At which biaxial strain in the (001) plane does Na3AlSeC (Ima2) reach a density of 2.612 g/cm³, within 0.006 g/cm³? We answer this with PBEsol calculations in GPAW 26.7.0. Only the settings -2, -1, 0, +1 and +2 % are available for runs.

First, at 0 %: 2.594 g/cm³.
So far the result is too low. Given that stretching a crystal usually lowers its density, −1 % is the natural next step, and it gives 2.623 g/cm³.
Since 2.612 g/cm³ falls between the results for the neighbouring settings −1 % and 0 %, and neither is within the tolerance, the search stops here. The nearer result is that of −1 %, 2.623 g/cm³. A straight line between the two reaches the target at roughly −0.6 %.